# Search over strain along [100] under uniaxial stress for a prescribed uniaxial stress of ZnFe6Si (P2/m)

Target: uniaxial stress of ZnFe6Si (P2/m) equal to -5.179 GPa, tolerance 0.400 GPa. Variable: strain along [100] under uniaxial stress. Method: PBE. Program: VASP. Runs are available only at the following settings: -1.6, -0.8, +0.8 and +1.6 %.

First run: setting -0.8 %, result -2.347 GPa. Because more stretching needs more tensile stress, and the value obtained so far is too high, the search moves to -1.6 %. This run gives -4.926 GPa. This meets the target within the tolerance, which concludes the search.